Using LDA in CP2K, we determine the share of In replaced by Ga at which AlIn4As3P2 (Cm) attains a mean nearest-neighbour distance of 2.42 Å, to within 0.01 Å. We compute this quantity only at 0, 25, 50, 75 and 100 %.

A first calculation at 0 % gives 2.49 Å. The search starts at one end of the range, where the value turns out too high. The remaining settings all lie on one side, and the run with 50 % returns 2.42 Å. This result lies within the tolerance, and the search ends.